Among 10 crystals of four elements, we look for a volume per atom of 23.127 Å³, to within 0.500 Å³, running PBEsol in VASP 6.6.1 for one candidate after another.

Listed below: the known mean atomic mass of all candidates.

| candidate | structure | mean atomic mass (u) |
|---|---|---|
| Si2GeSnO8 | Cmm2 | 31 |
| La3Al2Ga2Cl | Cm | 81 |
| ZrHf2TiSe8 | I-4 | 94 |
| Si2Ge3Sn2C | Amm2 | 65 |
| RbKCu2F6 | Fm-3m | 37 |
| Nb2Mo2Si5Ge3 | Amm2 | 61 |
| ZnCdW2O6 | R32 | 64 |
| CeWPb2S6 | P4/mmm | 93 |
| CeAl3NiPd | P6_3/mmc | 64 |
| LaMg2TaO6 | C2/m | 46 |

Among crystals of four elements, earlier results show that a higher mean atomic mass mostly goes with a larger volume per atom, and the choice follows this.

1. Starting with ZnCdW2O6 gives 11.063 Å³.
2. Below target, so the search moves to a higher mean atomic mass: ZrHf2TiSe8 at 94 u gives 22.863 Å³.

The search ends here, after two runs: this crystal meets the target, 23.127 Å³.